# Finding the biaxial strain in the (001) plane that gives ZnCd2HgS4 (Pm) a chosen volume per atom

For ZnCd2HgS4 (Pm), we look for the biaxial strain in the (001) plane that gives a volume per atom of 24.01 Å³, accepting a deviation of 0.09 Å³. The runs are done with LAMMPS 22 Jul 2025 at the Stillinger-Weber level. The runs can only be carried out at the following settings: -3, -1.5, 0, +1.5 and +3 %.

The first run, at +3 %, gives 24.42 Å³.

Known from physics: stretching a crystal usually gives it more volume. With the current value too high, the search moves to +1.5 % and obtains 24.01 Å³. The target is reached within the tolerance after two runs, and the search is complete.